This section searches 12 crystals of space group P6_3/mmc for a crystal with a maximum zone-centre phonon frequency without LO shift of 561.82 cm⁻¹, allowing a deviation of 20.00 cm⁻¹. Calculations with PET-OMat-S in UPET are carried out for one candidate after another. The mean atomic mass of each candidate is already known and is listed in the table below.

```
candidate  mean atomic mass (u)
SrTiO3                     36.7
AlInSe3                    75.7
ScInS2                     56.0
AlInS3                     47.6
GdInPb                    159.8
NbW2C3                     82.8
Ti2SnP                     61.4
Na3Bi                      69.5
AlInTe3                   104.9
TiZnSn                     77.3
MgAg3                      87.0
MgSn3                      95.1
```

Among crystals of space group P6_3/mmc, a higher mean atomic mass has mostly gone with a lower maximum zone-centre phonon frequency without LO shift in earlier results, and the search makes use of this.

The first calculation is made for ScInS2 and yields 347.20 cm⁻¹. Because the last result is too low, the search moves to a crystal with a lower mean atomic mass, namely SrTiO3 (36.7 u). The result is 829.07 cm⁻¹. A linear estimate from the last two results suggests a mean atomic mass of roughly 47.4 u. The closest remaining candidate is AlInS3 (47.6 u), which yields 431.37 cm⁻¹. The search ended without a match. Judging from the results so far and the rule that guided the search, the sought crystal should have a mean atomic mass between 36.7 u and 47.6 u, but none of the untried candidates falls in that range. The closest result, 431.37 cm⁻¹, belonged to AlInS3.